# Finding the pressure that gives CoGe (P2_13) a desired change in volume per atom

Calculations with PBE in Quantum ESPRESSO 7.5 are used to determine the pressure at which CoGe (P2_13) reaches a change in volume per atom of -7.428 %, allowing a deviation of 0.300 %. Calculations are available only at 5, 10, 15 and 20 GPa, so the answer can be given only in terms of these settings.

The first setting tried is 5 GPa, which gives -2.902 %.

With the first run at one end of the range producing a value that was too high, only settings lying on one side were left to examine. Of these, 10 GPa came next, and the result was -5.299 %.

Drawing a straight line through the two most recent runs places the target at roughly 14.4 GPa, so the next run is made at the nearest available setting, 15 GPa, and gives -7.390 %.

This falls within the tolerance around the target of -7.428 %, so the search closes after three runs.